Among 16 crystals of four elements, one with an effective hole mass of 0.5 mₑ, within 0.1 mₑ, was sought. The effective hole mass was calculated for one candidate at a time with VASP at the PBEsol level. The calculations were based on structures relaxed in advance with PBE. For each candidate, the band gap was determined in earlier calculations. These values are listed in the following table.

```
candidate	structure	band gap (eV)
Zn2GaIn3O8	Cm	0.708
Zr2HfSiO8	I-4	4.057
Ca2TaBiO6	I4/m	2.456
HfSi2SnO8	Cmmm	2.479
HfTi2GeO8	Imm2	1.389
HfSnPb2O6	P4/mmm	2.216
Ba2CaTi3O9	Amm2	2.209
BaCaCl2F2	R-3m	3.156
Li2TaNbO6	R-3	2.742
YAl2InO6	R32	2.172
Hf2SiGeO8	C2/m	1.453
YAl3B2N6	P3m1	2.270
AlGa2As2P	P3m1	0.717
Tl3AsSe2S	Cm	0.843
ScZnGaO4	Imma	2.461
Sc3Zn2GaO8	R-3m	2.756
```

The selection is guided by earlier results for crystals of four elements, in which a larger band gap mostly went with a larger effective hole mass.

A first calculation for AlGa2As2P gave 0.1 mₑ.

The value falls short of the target. Accordingly, Tl3AsSe2S, whose band gap is larger at 0.843 eV, was calculated next and yielded 0.4 mₑ.

This crystal meets the tolerance and is recorded as the result of the search, which required two runs.